## Which of the crystals that contain oxygen has the wanted density

Here the target is a density of 5.5 g/cm³, within 0.2 g/cm³. There are 17 crystals that contain oxygen to choose from. We work through them one at a time with r2SCAN in VASP.

The table below gives the known mean atomic mass of each candidate.

| candidate | structure | mean atomic mass (u) |
|---|---|---|
| Ba2TaAsO6 | Fm-3m | 63 |
| LaMgAlO4 | I4mm | 36 |
| SrMoO3 | cubic perovskite | 46 |
| ZnI2O6 | P2_1 | 46 |
| Sr2RuBiO6 | Fm-3m | 58 |
| Ba3ZrHf2O9 | P4/mmm | 67 |
| NaAgO | P-42m | 49 |
| Hf3TiO8 | Pmmm | 59 |
| Ba2HfTiO6 | P4mm | 60 |
| YAlO3 | Pnma | 33 |
| NbBiO4 | Cmmm | 61 |
| CoNiO2 | R-3m | 37 |
| Sr4Fe4O11 | Cmmm | 39 |
| Lu2TaN3O | Immm | 84 |
| TiSiGe2O8 | Cmmm | 29 |
| ZrTiFe2Pb2Bi2O12 | C2 | 64 |
| KScNb2O6 | Amm2 | 37 |

Among crystals that contain oxygen, a higher mean atomic mass mostly goes with a higher density. We use this to choose the next candidate.

Ba2TaAsO6 comes first. Its density is 7.3 g/cm³. A lower mean atomic mass should bring the value down. So we try SrMoO3, at 46 u. The result is 6.1 g/cm³. That is too high. So we pick a crystal with a lower mean atomic mass: Sr4Fe4O11, whose mean atomic mass is 39 u. It gives 5.4 g/cm³. So this crystal is the one sought. We stop here.